**Finding the biaxial strain in the (001) plane that gives ZrTi2MoC4 (C2/m) a wanted mean nearest-neighbour distance**

At which biaxial strain in the (001) plane does the mean nearest-neighbour distance of ZrTi2MoC4 (C2/m) reach 2.166 Å, within 0.001 Å? To answer this, calculations with r2SCAN in VASP 6.6.1 are run at several settings. A run is possible at each of -1.5, -1, -0.5 and 0 %, and these are the only settings we can use.

We begin at -0.5 %, where the calculation yields 2.175 Å. The result up to this point is too high. It is known that stretching a crystal usually moves its atoms apart, so the setting has to be shifted accordingly, and with -1.5 % the calculation gives 2.166 Å. The result is close enough to the target value of 2.166 Å to fall within the tolerance, and the search is complete after two runs.